The question is at which pressure the volume per atom of Rb5PI2 (P4/mmm) reaches 45.44 Å³, within 0.40 Å³. Calculations with PBE+D3 in SIESTA answer it. Runs are available only at 0, 0.5, 1 and 2 GPa.

The first setting is 0.5 GPa. It gives 50.84 Å³. The last result was too high. The next setting was chosen on the side indicated by a known effect. That effect is that pressure lowers the volume per atom. With 2 GPa, the value is 45.38 Å³. The target of 45.44 Å³ is reached within the tolerance. The search ends here after two runs.